For Al4SbAs3 (R3m), we vary the pressure and calculate the mean nearest-neighbour distance with r2SCAN in VASP until it meets 2.457 Å, within 0.004 Å. The available runs cover 0, 2, 4 and 8 GPa and no other settings.

A first run at 0 GPa returns 2.480 Å.

The current result is too high, and pressure usually brings the atoms closer together. The next run therefore uses 4 GPa and yields 2.441 Å.

A linear estimate from the last two runs puts the target near 2.4 GPa. We run at 2 GPa, the closest available setting, and obtain 2.459 Å.

This value falls within the tolerance, and the search concludes.